At what pressure does CaGa2 (P6_3/mmc) have a density of 4.77 g/cm³, within 0.01 g/cm³? r2SCAN runs in the unnamed code are used to find out. At 0, 0.5, 1 and 2 GPa a run is possible, and at no other setting.

A first calculation at 0 GPa returns 4.73 g/cm³. The value so far is too low. Since pressure raises the density, the next setting is 0.5 GPa. It gives 4.78 g/cm³. That is within the tolerance of the target, so the search ends.